## Screening crystals that contain sodium for a given density

Which of 8 crystals that contain sodium has a density of 5.4 g/cm³, within 0.1 g/cm³? To answer this, I calculated the density of one candidate after another with PBE in Quantum ESPRESSO 7.5. Each candidate's mean atomic mass is known in advance, as shown in the table below.

| candidate | structure | mean atomic mass (u) |
|---|---|---|
| NaFe2O3 | P-3m1 | 30.45 |
| NaLiMn2S4 | Pm | 33.51 |
| NaLaTi2Se6 | Amm2 | 73.15 |
| Na4IrRuO6 | C2 | 40.10 |
| RbNaGeF6 | P3m1 | 32.79 |
| Na2Sr6BiSbO12 | R-3 | 49.75 |
| NaCl | rock salt | 29.22 |
| Cs2NaCrF6 | Fm-3m | 45.48 |

I picked the next candidate using a trend seen in earlier results for crystals that contain sodium, where those with a higher mean atomic mass mostly also have a higher density.

1. For the first candidate, RbNaGeF6, the calculation gives 3.2 g/cm³.
2. Because this is too low, I picked Na2Sr6BiSbO12 next, with a higher mean atomic mass (49.75 u). The calculation yields 5.4 g/cm³.

With this result, the crystal meets the target value 5.4 g/cm³, and no further candidates were needed.